Find the biaxial strain in the (0001) plane that brings the density of AlGa2N3 (P3m1) to 4.96 g/cm³ within 0.01 g/cm³. Calculations use MACE-MPA-0+D3(BJ) in MACE 0.3.16. Calculations can only be run at the following settings: 0, +1, +2 and +3 %.

The first run, at 0 %, gives 5.21 g/cm³. So far the result is too high, and stretching a crystal usually lowers its density. This points to +2 %, where we obtain 5.04 g/cm³.

Linearly, the target would lie at about +2.9 %. The closest setting available is +3 %. It gives 4.96 g/cm³. This is within the tolerance of the target, so the search ends here.